Dependence of the maximum zone-centre vibration frequency of AlN (wurtzite) on the share of N replaced by As

The question here is which share of N replaced by As gives AlN (wurtzite) a maximum zone-centre vibration frequency of 609.57 cm⁻¹, within 10.00 cm⁻¹. It is answered by a series of PET-OMAD-S calculations in UPET. Calculations are available only at the settings 0, 16.7, 66.7, 83.3 and 100 %.

At 100 %, the first calculation yields 355.06 cm⁻¹.

The result of the first run, made at an end of the range, is too low. Only settings on one side are left, and 66.7 % comes next, giving 607.95 cm⁻¹. This meets the target of 609.57 cm⁻¹ within the tolerance, and the search concludes after two runs.